Matching the bulk modulus of VFeSb (half-Heusler) to a target value through the share of Sb replaced by Bi

Calculations with r2SCAN in the unnamed plane-wave code are used to find the share of Sb replaced by Bi at which VFeSb (half-Heusler) has a bulk modulus of 169.2 GPa, to within 1.0 GPa. Calculations are available for 0, 25, 50, 75 and 100 % only.

A first run at 100 % gives 153.0 GPa. Since the value at the extreme setting was already too low, the search is limited to the settings on one side. 75 % is tried next and gives 158.4 GPa. A linear estimate from the last two runs places the target at about 25 %, so the nearest available setting, 25 %, is used. It gives 169.4 GPa. This is within the tolerance, and the search is ended.